For Ti (hcp), the biaxial strain in the (0001) plane is varied until the volume per atom equals 17.18 Å³ within 0.02 Å³. Each run uses PBE in VASP 6.6.1. Runs are possible only at the following settings: -2.4, -1.6, -0.8 and 0 %.

The search starts at 0 %, which gives 17.35 Å³.

With the result too high, the search turns to the side indicated by physics: stretching a crystal usually gives it more volume. Accordingly, -1.6 % is run next and returns 17.03 Å³.

A straight line through the last two runs reaches the target at about -0.85 %. The nearest available setting is -0.8 %, which gives 17.19 Å³.

With this result inside the tolerance of the target, the search is complete.